## Searching crystals of four elements for a target effective electron mass

Among 14 crystals of four elements, we look for one with an effective electron mass of 0.20 mₑ ± 0.02 mₑ. Candidates are calculated one by one with PBEsol in GPAW 26.7.0. Known band gaps from earlier calculations, one per candidate:

| candidate | structure | band gap (eV) |
|---|---|---|
| NaLiIn2Te4 | I422 | 0.469 |
| Zn2BeHg3S6 | Cm | 0.535 |
| RbTiAgO3 | C2/c | 1.766 |
| SiGeSnN4 | Cm | 1.098 |
| Al5InSb2As4 | Pmm2 | 0.569 |
| MgZnCd2O4 | P1 | 0.474 |
| ScAl3Cd2O8 | R-3m | 2.427 |
| Ba3V4Pb3S16 | C2/m | 0.872 |
| SrCaTi2O6 | P4mm | 1.839 |
| Mg3Zn2Hg3Se8 | Cmm2 | 0.619 |
| Mg2ZnCdO4 | Pm | 1.410 |
| Sr2TaBiO6 | C2/m | 2.246 |
| Na2LuAgI6 | Fm-3m | 1.902 |
| Ba3Pb3P4S16 | C2/m | 1.595 |

Among crystals of four elements, a larger band gap has mostly gone with a larger effective electron mass in earlier results, and the search uses this.

For Ba3V4Pb3S16, the first candidate, the calculated effective electron mass is 0.95 mₑ.

Since the value exceeds the target, we pick NaLiIn2Te4, with a smaller band gap of 0.469 eV. Its result is 0.21 mₑ.

NaLiIn2Te4 gives 0.21 mₑ and thus meets the target of 0.20 mₑ.